# Biaxial strain in the (10-10) plane as a control on the volume per atom of YCo5 (P6/mmm)

Using PBE in VASP, the biaxial strain in the (10-10) plane is varied until the volume per atom of YCo5 (P6/mmm) lies within 0.01 Å³ of 13.74 Å³. Only the settings -1.5, -1, -0.5 and 0 % were available for the runs.

The search begins at -1.5 %, with a result of 13.56 Å³. It is known that stretching a crystal usually gives it more volume. With the current value too low, this points to -1 %, and the result there is 13.62 Å³.

A straight line through the last two runs reaches the target at about 0.00 %. The nearest available setting is 0 %, which gives 13.74 Å³. Here the target of 13.74 Å³ is met within the tolerance, after three runs in total.

All runs described above are listed below in the order in which they were made.

```
strain (%),volume per atom (Å³)
-1.5,13.56
-1,13.62
0,13.74
```